At which biaxial strain in the (001) plane does the density of HfSi2SnO8 (I-4m2) come to 6.067 g/cm³, within 0.010 g/cm³? This is determined from MACE-MPA-0 calculations carried out in MACE. The set of settings at which runs are possible is limited to -3.6, -2.4, -1.2 and 0 %.

Starting at -2.4 %, the calculation returns 6.259 g/cm³.
The current value is too high. It is known that stretching a crystal usually lowers its density. The search therefore moves to 0 %, which yields 6.061 g/cm³.
With this result inside the tolerance, the search ends.
Interpolation between the runs places the setting for exactly 6.067 g/cm³ at about -0.07 %.